The task is to find, among 16 crystals of four elements, one with a mean nearest-neighbour distance of 2.1579 Å to within 0.0500 Å. I run PBE in VASP for one candidate after another. The table below lists the mean atomic mass of each candidate, which is already known.

| candidate | structure | mean atomic mass (u) |
|---|---|---|
| Al2CuAgS4 | I-4 | 44.2 |
| AlGaIn2N4 | P-42m | 47.8 |
| Mn5PbTe5Se | P3m1 | 99.9 |
| Al8Bi2Sb3As3 | Fmm2 | 76.5 |
| Na2TaNbO6 | C2/c | 41.6 |
| B4AsPN2 | R3m | 22.1 |
| GeBiSbTe4 | I-4m2 | 130.5 |
| Sc3GaB2N6 | Cm | 25.9 |
| NiPdRu2Si2 | P-6m2 | 70.6 |
| GaInTl2Se4 | I-42m | 113.6 |
| Zn2Cd2SeS3 | Fmm2 | 66.3 |
| La2AgPbSb4 | P-4m2 | 135.0 |
| Sr2ZrHfO6 | P4/mmm | 54.1 |
| Cd4Ni2Te3Se3 | Pm | 98.9 |
| YAl4BN6 | P3m1 | 24.3 |
| K3Nb2BiO9 | P4mm | 43.7 |

For crystals of four elements, earlier results link a higher mean atomic mass to a larger mean nearest-neighbour distance in most cases. I pick candidates with this in mind.

The search begins with La2AgPbSb4. Its mean nearest-neighbour distance is 3.2268 Å. Above the target. A crystal with a lower mean atomic mass comes next, K3Nb2BiO9 with 43.7 u, giving 2.1858 Å. This is the crystal I was looking for, so the search ends here.